For CeAu4Si2 (Cmmm), find the biaxial strain in the (100) plane that gives a mean nearest-neighbour distance of 2.595 Å, within 0.002 Å. Method PBE, program GPAW. The settings are limited to -3, -1.5, 0, +1.5 and +3 %.

First run at 0 %: 2.579 Å. Because stretching a crystal usually moves its atoms apart and the current value is too low, +3 % is tried next. It gives 2.601 Å.

By a linear estimate the target lies at about +2.2 %. Next run at +1.5 %, the nearest setting: 2.591 Å. No setting meets the target. The target of 2.595 Å lies between the results for +1.5 % and +3 %, but neither is within tolerance. Closest is +1.5 %, with 2.591 Å. A straight line between the two results reaches the target at about +2.1 %.